**Screening crystals of space group C2/c for a chosen density**

The task is to find which of 9 crystals of space group C2/c has a density of 7.211 g/cm³, within 0.300 g/cm³. The density is calculated one candidate at a time with PBE in VASP.

The mean atomic mass of every candidate was known beforehand. Here it is:

| candidate | mean atomic mass (u) |
|---|---|
| Y3InN4 | 54.7 |
| AgBiO2 | 87.2 |
| Ru2Mo | 99.4 |
| MgAg2 | 80.0 |
| Ta3NbC4 | 85.5 |
| RbBiO2 | 81.6 |
| CsBiO2 | 93.5 |
| KBiO2 | 70.0 |
| Co2Ir | 103.4 |

Earlier results for crystals of space group C2/c show that those with a higher mean atomic mass mostly have a higher density. That gives a sensible way to choose which candidate to try.

For the first run I took Ru2Mo, and the result is 11.429 g/cm³. This is more than the target, which points toward a lower mean atomic mass. MgAg2, with 80.0 u, gives 7.303 g/cm³. This crystal is the answer, since its result is within the tolerance of the target.